## Biaxial strain in the (0001) plane and the density of AlGa5N6 (P3m1)

For AlGa5N6 (P3m1), the biaxial strain in the (0001) plane is sought that gives a density of 5.346 g/cm³ to within 0.010 g/cm³. Each setting is evaluated with PBE in CP2K 2026.2. Because the runs were restricted to -1.2, 0, +1.2 and +2.4 %, intermediate settings are not considered here.

A first calculation is made at 0 % and gives 5.440 g/cm³. It is known that stretching a crystal usually lowers its density. With the current value too high, the search therefore continues at +1.2 %, where the result is 5.343 g/cm³. That value is acceptable, and the search is complete.